The question here is which of the 14 crystals that contain cobalt comes to a maximum zone-centre phonon frequency without LO shift of 246.50 cm⁻¹, to within 10.00 cm⁻¹. Calculations are done one candidate at a time, with PBEsol in VASP 6.6.1. For reference, the mean atomic mass of every candidate is given below.

| candidate | structure | mean atomic mass (u) |
|---|---|---|
| CoSi | NiAs type | 44 |
| NbCo4Mo | F-43m | 71 |
| TiCoCu2 | P4mm | 58 |
| CoCuMo2 | P4/mmm | 79 |
| ZrCo2Si2 | I4/mmm | 53 |
| CoCu | WC type | 61 |
| HfCo3C | Pm-3m | 73 |
| LaCo2Si2 | I4/mmm | 63 |
| TiCoSb | half-Heusler | 76 |
| Hf2Co | antifluorite | 139 |
| CoNiSiGe | P2_1/m | 55 |
| Co4Si3Ge | R3 | 49 |
| TiAlCoRh | P4mm | 59 |
| TaAlCoPt | P4mm | 115 |

For crystals that contain cobalt, earlier results link a higher mean atomic mass to a lower maximum zone-centre phonon frequency without LO shift in most cases, so candidates were chosen with this in mind.

Starting with Co4Si3Ge, the calculated maximum zone-centre phonon frequency without LO shift is 426.89 cm⁻¹. With the result too high, the next choice is CoCuMo2, which has a higher mean atomic mass (79 u). The calculation gives 247.73 cm⁻¹. As this is close enough to the target of 246.50 cm⁻¹, no further crystals were examined.